Aim: among 11 crystals that contain arsenic, find one with a band gap of 1.362 eV, within 0.060 eV. Candidates are calculated one by one with revTPSS in VASP. The geometries used here were relaxed with PBEsol beforehand.

Already known for all candidates is the mean atomic mass:

```
candidate	mean atomic mass (u)
GaInSbAs (Pm)	95.3
Al2InAs2P (I-4m2)	58.3
Al5SbAs4 (Cm)	55.6
In4SbAs2P (R3m)	95.2
LiCu4As2P (P4/mmm)	55.2
BiAsO4 (I-4)	58.0
Al2AsP (R3m)	40.0
In4AsP3 (I-42m)	78.4
Ga3InAs4 (P-43m)	78.0
In3SbAsP (P3m1)	95.4
InSbAsP (Pmm2)	85.6
```

Since a higher mean atomic mass has mostly meant a smaller band gap for crystals that contain arsenic in earlier results, the next candidate is picked by its mean atomic mass.

Ga3InAs4 comes first. Its band gap is 0.258 eV. The result is too low. Next comes BiAsO4, whose mean atomic mass is lower (58.0 u). It gives 3.504 eV. This is too high. The next candidate should have a higher mean atomic mass. Al2InAs2P, at 58.3 u, gives 1.379 eV. With this result the search has found its crystal, after three runs.